For GaTe (single layer), the lattice parameter b depends on share of Te replaced by Se. The aim is a value of 22.4772 Å, within 0.0700 Å. The calculations are done with r2SCAN in GPAW. The settings at which a calculation may be performed are restricted to 0, 33.3, 66.7, 83.3 and 100 %.

A first calculation at 33.3 % gives 23.1531 Å. The value is above the target. The direction is not yet known. A second run at 66.7 % gives 22.7516 Å. The last two runs give a straight line. That line hits the target at roughly 90 %. So the next run is at 83.3 %. It yields 22.4816 Å. The value is close enough to the target. No further runs are needed.

Below is a summary of all runs. They follow the order in which they were carried out.

| share replaced (%) | b (Å) |
|---|---|
| 33.3 | 23.1531 |
| 66.7 | 22.7516 |
| 83.3 | 22.4816 |